For BN (P6_3/mmc), the band gap should come to 3.53 eV, within 0.01 eV. Calculations with rev-vdW-DF2 in VASP determine the strain along [1-100] under uniaxial stress needed. Calculations are available only at the following settings: -1.5, 0, +1.5 and +3 %.

Starting at 0 %, the run gives 3.48 eV. This is too low, and one run does not show which way to go. A second run at +1.5 % gives 3.42 eV. The linear estimate from the last two runs is about -1.2 %. We take -1.5 %, the nearest setting available, and obtain 3.53 eV. The result is close enough to the target of 3.53 eV, and the search stops here.